**Screening crystals that contain manganese for a chosen net spin moment per atom**

Which of 11 crystals that contain manganese has a net spin moment per atom of 0.684 μB, within 0.050 μB? The net spin moment per atom is computed one candidate at a time with PBEsol in ABINIT. Previous calculations provide the mean nearest-neighbour distance for each candidate, listed below.

| candidate | mean nearest-neighbour distance (Å) |
|---|---|
| MnN (wurtzite) | 1.8343 |
| Mn3GaC (Pm-3m) | 2.0393 |
| MnAu2 (I4/mmm) | 2.7396 |
| MnCo2Si (Heusler) | 2.4107 |
| MnCo2Sb (Heusler) | 2.5697 |
| Mn2GaNiN (P4/mmm) | 2.0218 |
| MnSb (NiAs type) | 2.6888 |
| Mn3Pt (Cu3Au type) | 2.5402 |
| MnRh (CsCl type) | 2.5895 |
| MnN (rock salt) | 2.0270 |
| MnCo (CsCl type) | 2.4368 |

For crystals that contain manganese, previous calculations show mean nearest-neighbour distance and net spin moment per atom mostly rising together: a larger mean nearest-neighbour distance, a larger net spin moment per atom. The choice follows from that.

I started with MnRh. Its net spin moment per atom comes out as 2.018 μB. Since the value is too high, the next candidate is MnN (wurtzite), whose mean nearest-neighbour distance is smaller (1.8343 Å). Result: 0.649 μB. This crystal fits, so the search stops.